**Formation energy as a selection criterion for crystals that contain hydrogen**

The aim is to identify which of 15 crystals that contain hydrogen has a formation energy of −1.538 eV/atom, within 0.090 eV/atom. The formation energy is calculated for one candidate at a time, using PBE+D3(BJ) in CP2K 2026.2.

The table below gives the known mean atomic mass of every candidate.

```
candidate          mean atomic mass (u)
Ba2CdSnH8 (P4mm)                     43
Mg4H2O5 (P-3m1)                      16
CsH (rock salt)                      67
CsSbH2O4 (P2_1)                      40
KH (rock salt)                       20
LiHO (Cmcm)                           8
NaLiH8C6N6O8 (P1)                    11
Li2HClO (Pnma)                       13
CsAsH2O4 (P2_1)                      34
Mg5Ge3H (I4/mcm)                     38
Ca5Ge3H (I4/mcm)                     47
AlHO2 (Pnnm)                         15
RbH (rock salt)                      43
AlHO2 (Pnma)                         15
AgBiH4O4 (P2/m)                      38
```

The selection of candidates is guided by earlier results for crystals that contain hydrogen, in which a higher mean atomic mass mostly goes with a higher formation energy.

Starting with Mg5Ge3H, the result obtained is −0.177 eV/atom. Since the result exceeds the target, the next candidate should have a lower mean atomic mass. LiHO, at 8 u, is selected and yields −1.554 eV/atom. This crystal is therefore the one sought, and the search ends after two runs.